The question addressed here is which of 11 point defects in crystals that contain zinc reaches a defect formation energy of 4.0 eV, allowing a deviation of 0.1 eV. Candidates were calculated singly with MACE-MPA-0+D3(BJ) in MACE 0.3.16. For each candidate, the outward shift of the neighbours has already been calculated. These values are collected below.

```
candidate    crystal structure                                             defect  mean outward shift of neighbours (Å)
Mg2Zn3CdTe6               P3m1         Mg vacancy (site 1 of 2), cell of 35 atoms                                −0.273
Zn6Te2SeS3                Pmm2          S vacancy (site 1 of 3), cell of 23 atoms                                 0.019
ZnCdP2S6                    C2                        P vacancy, cell of 29 atoms                                −0.508
Zn2GeSnO6                   R3                Zn-on-Ge antisite, cell of 40 atoms                                 0.121
Zn2CdS3                   P3m1          S vacancy (site 4 of 6), cell of 35 atoms                                −0.318
Zn2SeS                   P-4m2                        S vacancy, cell of 31 atoms                                −0.104
MgZn3O4                   P3m1          O vacancy (site 1 of 4), cell of 31 atoms                                −0.185
Zn2CdO3                   P3m1         Cd vacancy (site 2 of 2), cell of 35 atoms                                 0.038
ZnCd5Se5S                   Pm  Zn-on-Cd antisite (site 5 of 5), cell of 24 atoms                                −0.151
CaZn5O6                   P3m1         Zn vacancy (site 4 of 5), cell of 35 atoms                                 0.251
MgZn2Cd3S6                P3m1   Mg-on-S antisite (site 4 of 6), cell of 36 atoms                                 0.991
```

In earlier results for point defects in crystals that contain zinc, crystals with a larger outward shift of the neighbours have mostly shown a higher defect formation energy. This observation is used to choose among the candidates.

The first candidate is the Zn-on-Cd antisite in ZnCd5Se5S, whose defect formation energy comes out as −0.2 eV. As the result falls short of the target, the search moves to a larger outward shift of the neighbours. The next candidate, the Mg-on-S antisite in MgZn2Cd3S6 (0.991 Å), yields 5.0 eV. The next candidate is the Zn vacancy in CaZn5O6, selected for its smaller outward shift of the neighbours of 0.251 Å, since the previous value was too high. Its result is 4.5 eV. To lower the result, a candidate with a smaller outward shift of the neighbours is needed. The Cd vacancy in Zn2CdO3, at 0.038 Å, gives 3.9 eV. This crystal meets the target within the tolerance and is the one sought.